**Which value of the pressure gives CdAs2 (I4_122) the required density**

Let us find the pressure at which CdAs2 (I4_122) reaches a density of 5.96 g/cm³, to within 0.01 g/cm³. We try settings one at a time, calculating each with VASP 6.6.1 at the PBEsol level. Only the settings 0, 0.5, 1 and 1.5 GPa are open to us, so we work with these.

Run one is at 0 GPa and yields 5.89 g/cm³. The current value is too low, and pressure raises the density. Both together point to 0.5 GPa as the next setting. Running it gives 5.95 g/cm³. That is close enough to the target of 5.96 g/cm³, and we can stop.